## Selection of a crystal with a chosen surface energy from films with (11-20) faces

Which of 8 films with (11-20) faces has a surface energy of 0.26 J/m², within 0.05 J/m²? The surface energy is calculated with r2SCAN in VASP, one candidate at a time.

The mean nearest-neighbour distance of each candidate is known from earlier calculations and is listed below.

```
candidate	crystal structure	film	mean nearest-neighbour distance (Å)
CdS(11-20)	wurtzite	6.2 Å	2.49
Pb2TeS(11-20)	R-3m	8.9 Å	2.82
NaTaN2(11-20)	R-3m	6.2 Å	2.07
InAgSn(11-20)	P3m1	3.5 Å	2.73
InAg2Au(11-20)	P3m1	4.5 Å	2.76
SrZrPI(11-20)	R3m	4.0 Å	2.73
ScGaN2(11-20)	P3m1	10.1 Å	1.95
MgZnTe2(11-20)	R3m	4.4 Å	2.61
```

For films with (11-20) faces, earlier results indicate that the surface energy is mostly lower where the mean nearest-neighbour distance is larger. This serves as a guide.

The search starts with CdS(11-20), which gives 0.45 J/m². Since the value is too high, the search moves to a larger mean nearest-neighbour distance. MgZnTe2(11-20), with 2.61 Å, gives 0.28 J/m². This is the crystal sought. The search ends after two runs.